At which share of Mg replaced by Li does the lattice parameter a of MgTe (wurtzite) come to 4.49 Å, within 0.01 Å? We answer this with PBEsol calculations in VASP. Runs are available at 0, 5.56, 12.5 and 25 % and at no other setting.

The search begins at 5.56 %, which gives 4.55 Å. This is too high, and one run does not show which way to go, so we try 0 % next. It gives 4.56 Å.

The last change takes the value away from the target, so we calculate at 25 %, on the other side, and get 4.42 Å. From the last two runs, a linear estimate puts the target at about 12.5 %. The run at 12.5 %, the nearest available setting, returns 4.49 Å. The result lies within the tolerance, which ends the search after four runs.